At which pressure does the change in volume per atom of NiPtSi2 (Pmn2_1) reach -5.89 %? We allow a tolerance of 0.20 % and find the answer with PBE calculations in SIESTA. It helps to know from the start that runs are possible only at 3, 6, 9 and 12 GPa and at no setting in between.

The first run, at 3 GPa, gives -1.62 %.

With 6 GPa, the next run gives -3.13 %. We chose this setting because the first run, made at one end of the range, gave a value that was too high, which leaves only the settings on one side.

The last two runs define a straight line, and that line reaches the target near 11.5 GPa. The closest setting on offer is 12 GPa. It gives -5.82 %.

That result lies within the tolerance, and we can stop here. The search took three runs.